Among 8 crystals of four elements, I am looking for one with a volume per atom of 12.095 Å³, within 0.200 Å³. I calculate the volume per atom one candidate at a time with SevenNet-0 in SevenNet.

The following table lists the known mean atomic mass for each candidate.

```
candidate  structure  mean atomic mass (u)
ZrTiSn2O6       P4mm                    47
HfTiNb2O8         Pm                    45
YScTa2O8          P2                    52
CoCu2SnS4       Fmm2                    54
Mn6SiSnC2     P4/mmm                    50
Hf2TiVSi4         Pm                    71
Ba2TiPbO6     P4/mmm                    63
BaGe2PbO6     P4/mmm                    59
```

I used a trend from earlier results for crystals of four elements. Those with a higher mean atomic mass mostly also have a larger volume per atom.

I started with CoCu2SnS4. Its volume per atom comes out as 19.655 Å³.

Since the result is too high, I moved to HfTiNb2O8, whose mean atomic mass is lower at 45 u. The result is 12.047 Å³.

This is the crystal I was looking for, so the search ends after two runs.